**Finding the strain along [001] under uniaxial stress that gives ThGa4Co (Cmcm) a chosen volume per atom**

The question is at which strain along [001] under uniaxial stress the volume per atom of ThGa4Co (Cmcm) reaches 17.441 Å³. A tolerance of 0.010 Å³ is allowed. Calculations with r2SCAN+SOC in the unnamed code answer it. The available settings are -4.5, -3, -1.5 and 0 %. No others can be used.

At 0 %, the first run yields 17.631 Å³. The value so far is too high. We know that stretching a crystal usually gives it more volume. The next setting is therefore -3 %. It gives 17.447 Å³. The target of 17.441 Å³ is met within the tolerance. The search stops here.